For Ba3Ti2SnO9 (Cmmm), the pressure is sought at which the volume per atom equals 12.5 Å³ to within 0.1 Å³. Each run uses rigid-ion Morse in LAMMPS 22 Jul 2025. Calculations are available only at 0, 2.5, 5 and 10 GPa.

At 0 GPa, the first run yields 13.2 Å³. So far the value is too high. The next setting, 5 GPa, is chosen on the side indicated by the fact that pressure lowers the volume per atom, and it gives 12.8 Å³.

The last two runs, joined by a straight line, point to about 8.8 GPa. At 10 GPa, the nearest available setting, the result is 12.5 Å³. The result lies within the tolerance, so the search stops here.